At which biaxial strain in the (001) plane does the volume per atom of CaTiPb2O6 (P4mm) reach 13.93 Å³, to within 0.01 Å³? Calculations with PBEsol in GPAW answer this. No setting other than -0.75, 0, +0.75 and +1.5 % can be run.

First run at 0 %: the result is 13.95 Å³.

Too high. The direction is not yet known, so a second run is made at +0.75 %. It gives 13.89 Å³.

The results for 0 % and +0.75 % lie on either side of 13.93 Å³. These are adjacent settings, so there is nothing left to try, and neither is within the tolerance. Of the two, 0 % comes closer with 13.95 Å³. Interpolating linearly gives about +0.25 % for the target.